Searching among crystals with the Heusler structure for a particular lattice parameter a

My aim was a crystal with a lattice parameter a of 6.7025 Å, within 0.0400 Å, chosen from 10 crystals with the Heusler structure. I calculated each candidate's lattice parameter a in turn with PET-OMat-S in UPET 0.3.1.

For every candidate, the mean atomic mass is already known:

| candidate | mean atomic mass (u) |
|---|---|
| TaCo2Ag | 101.7 |
| MnAu2Sn | 141.9 |
| AlFe2Si | 41.7 |
| Ni2AgGe | 74.5 |
| CaCdPd2 | 91.3 |
| LiNi2Ge | 49.2 |
| Ti2PtMo | 96.7 |
| MnGaPt2 | 128.7 |
| Hf2TiMo | 125.2 |
| TiFe2Sn | 69.6 |

Earlier results offer a useful hint for crystals with the Heusler structure. Those with a higher mean atomic mass mostly also have a larger lattice parameter a, so I chose with that in mind. The search opens with TiFe2Sn, whose lattice parameter a turns out to be 6.0438 Å. That is too low, so next comes a crystal with a higher mean atomic mass: Hf2TiMo, with 125.2 u. It gives 6.7214 Å. That meets the target of 6.7025 Å, so this crystal is the one.